The task is to find which of 9 crystals that contain tin has a band gap of 4.64 eV, within 0.20 eV. The band gap is calculated with r2SCAN in GPAW, one candidate at a time.

Previous calculations provide the formation energy for all candidates. They are shown in the table that follows.

| candidate | structure | formation energy (eV/atom) |
|---|---|---|
| SrCaPd8Sn4 | I422 | -0.68 |
| BeCdSnPbAs4 | I-4 | -0.16 |
| GeSnSe4 | Cmmm | -0.07 |
| ZrSnSe2S2 | Cm | -1.03 |
| Si3Sn | Pmn2_1 | 0.10 |
| Si3GeSnPb3 | Cm | 0.28 |
| BaSrHfSnO6 | P4_2/m | -3.06 |
| SrCaHfSnO6 | F-43m | -2.99 |
| Cs2SnPbBr4Cl2 | I4/mmm | -1.59 |

For crystals that contain tin, previous results indicate that the formation energy and the band gap tend to move in opposite directions, those with a higher formation energy mostly having a smaller band gap. We use this to pick candidates.

The first candidate is ZrSnSe2S2, whose band gap comes out as 0.26 eV. The result lies below the target. We therefore turn to a crystal with a lower formation energy, namely BaSrHfSnO6 (-3.06 eV/atom), and obtain 4.93 eV. A straight line through the last two points meets the target at a formation energy of about -2.93 eV/atom. The nearest candidate left, SrCaHfSnO6 with -2.99 eV/atom, gives 4.70 eV. This crystal is therefore the one we were looking for.